The aim is to find, among 10 crystals of space group P-3m1, a crystal whose volume per atom is 13.65 Å³ to within 0.60 Å³. Candidates are calculated one after another using r2SCAN in VASP 6.6.1. The table below gives the known mean atomic mass for every candidate.

| candidate | mean atomic mass (u) |
|---|---|
| Ba2CaTi3O9 | 40.2 |
| CaMg2Sb2 | 66.4 |
| Ca2SiO4 | 24.6 |
| Hf2GeN4 | 69.4 |
| YScGa2O6 | 36.9 |
| Ba2TiNbS6 | 60.8 |
| BaMg2Sb2 | 85.9 |
| Cr3NiAs4 | 64.3 |
| Be2PbS3 | 53.6 |
| Co2PtSi6 | 53.5 |

Previous calculations on crystals of space group P-3m1 show that a larger volume per atom is mostly found together with a higher mean atomic mass. The next candidate is chosen with this in mind.

For the first candidate, Be2PbS3, the volume per atom comes out as 16.43 Å³. Since the value exceeds the target, the next candidate has a lower mean atomic mass. This is Co2PtSi6 (53.5 u), which yields 13.55 Å³. This candidate satisfies the target within the tolerance, which completes the search after two runs.